Sought here is a crystal among 13 crystals of space group P3m1 with an effective electron mass of 0.560 mₑ, within 0.020 mₑ. Values come from r2SCAN+rVV10 in VASP 6.6.1, one candidate at a time. The minimum direct gap of each candidate is known from earlier calculations, as listed below.

| candidate | minimum direct gap (eV) |
|---|---|
| W4Te7Se | 0.7 |
| GeBi3SbS7 | 0.8 |
| ScGa2BN4 | 2.6 |
| Al2GaP2N | 0.5 |
| Al3B5P2N6 | 0.3 |
| Hf3SeS5 | 1.7 |
| In2TeSe | 0.5 |
| ScGeBi3Se7 | 0.9 |
| ScGeBi3S7 | 1.2 |
| Ga2TeSe | 0.8 |
| ScGeBi3Te7 | 1.1 |
| Ge2BiSbS5 | 0.7 |
| AlGa2BN4 | 3.1 |

For crystals of space group P3m1, a larger minimum direct gap has mostly gone with a larger effective electron mass in earlier results. The choice is guided by that.

For Al2GaP2N, the first candidate, the effective electron mass is 0.216 mₑ. Too low. Turning to a larger minimum direct gap, the next candidate is ScGa2BN4 (2.6 eV), which gives 0.571 mₑ. The search ends here, after two runs: this crystal meets the target, 0.560 mₑ.